Which of the crystals that contain silicon has the wanted band gap

The question was which of 12 crystals that contain silicon had a band gap of 5.413 eV, within 0.200 eV. We calculated the band gap one candidate at a time, with LAK in VASP. We did not relax the structures here. That had been done earlier with LDA. We already had the mean atomic mass of all candidates. Here it is.

\begin{tabular}{lrr}
\hline
candidate & structure & mean atomic mass (u) \\
\hline
ScTaSi2O8 & I-4m2 & 34.17 \\
Si3N4 & P6\_3/m & 20.04 \\
SiGe4Sn3 & P-43m & 84.34 \\
TiTaSi4 & P2\_1/m & 56.86 \\
SiGe3 & R3m & 61.49 \\
PdPtSi2 & Pmn2\_1 & 89.42 \\
CaZnSi2O6 & C2/c & 25.76 \\
Li2Si2O5 & Ccc2 & 16.67 \\
HfTiSi4 & C2/m & 56.45 \\
Li4SiGe3O10 & P1 & 24.10 \\
ZrSiS & P4/nmm & 50.46 \\
HfSi2Ge3N8 & C2 & 40.33 \\
\hline
\end{tabular}

Earlier results for crystals that contain silicon showed a pattern. Those with a higher mean atomic mass mostly had a smaller band gap. This guided the choice. TiTaSi4 was calculated first. The band gap was 0.000 eV. Below the target. A crystal with a lower mean atomic mass was needed. We took Li2Si2O5 (16.67 u), which gave 5.899 eV. Fitting a straight line to the last two results gave a mean atomic mass of about 19.98 u. The next run was on Si3N4, with 20.04 u. The value was 5.493 eV. That result lay within the tolerance. This was the crystal looked for, found after three runs.